### Th2P2SeS (P2_1/m) and the pressure needed for a target lattice parameter a

To find where the lattice parameter a of Th2P2SeS (P2_1/m) comes to 7.9255 Å, within 0.0050 Å, we vary the pressure and calculate each setting with PBEsol in the unnamed plane-wave code. Each candidate setting must come from this list: 0, 1, 2, 3 and 4 GPa.

The first run, at 0 GPa, gives 7.9732 Å.

The value so far is too high. Since pressure usually shortens the lattice parameters, the next run moves to 2 GPa, which gives 7.9230 Å.

This result lies close enough to the target of 7.9255 Å, and the search ends after two runs.